The question in this section is which of 11 crystals of space group Cmc2_1 has a band gap of 3.48 eV, to within 0.10 eV. The band gap was calculated one candidate at a time with HSE06 in VASP. The crystal structures had already been relaxed with PBEsol before these calculations were done. For each candidate, the known mean atomic mass is shown in the table below.

| candidate | mean atomic mass (u) |
|---|---|
| BaSrSnO4 | 58.2 |
| Li2SnS3 | 38.1 |
| Mg3Ti2O7 | 23.4 |
| Li2SnO3 | 30.1 |
| MgPb2Se2S | 104.8 |
| YAl2N3 | 30.8 |
| Ga2O3 | 37.5 |
| Ti2SN2 | 31.2 |
| Cu2SiO3 | 33.9 |
| Ge2As2O | 62.2 |
| Si2As2O | 44.4 |

Earlier results for crystals of space group Cmc2_1 show that those with a higher mean atomic mass mostly have a smaller band gap, and this was used to guide the choice of candidates. First, Li2SnO3 was calculated, and the result is 3.74 eV. The value is above the target, so the next candidate has a higher mean atomic mass. This is Cu2SiO3 (33.9 u), which gives 2.96 eV. Since the result is too low, I moved to YAl2N3, whose mean atomic mass is lower at 30.8 u, and this gives 3.48 eV. This lies close enough to the target of 3.48 eV, so the search ended with this crystal after three runs.